### Search over pressure for a wanted lattice parameter c of BaMgSe2 (R-3m)

What pressure brings the lattice parameter c of BaMgSe2 (R-3m) to 21.138 Å, within 0.030 Å? This was settled by calculations with PBE, using Quantum ESPRESSO. The settings at which runs are possible are limited to 0, 2, 4 and 6 GPa.

A value of 20.880 Å was obtained from the first run, at 2 GPa. It is known that pressure usually shortens the lattice parameters. With the current value too low, the search was therefore moved to 0 GPa, where 21.119 Å was found. This agrees with the target of 21.138 Å within the tolerance. In total, two runs were made.